For BaSrTa2O6 (P4/mmm), the strain along [100] under uniaxial stress giving a transverse strain of 0.271 %, with a tolerance of 0.030 %, was searched for. The calculations were carried out at the PET-MAD-S 1.6 level using UPET 0.3.1. Calculations can be performed only at the following settings: -1.6, -0.8, +0.8 and +1.6 %.

The search was started at +0.8 %. The result was -0.136 %.

So far the result is too low. It is known that a crystal that is stretched in one direction usually shrinks across it. Accordingly, -1.6 % is chosen as the next setting, and 0.275 % is obtained. This lies within the tolerance, and the search is ended.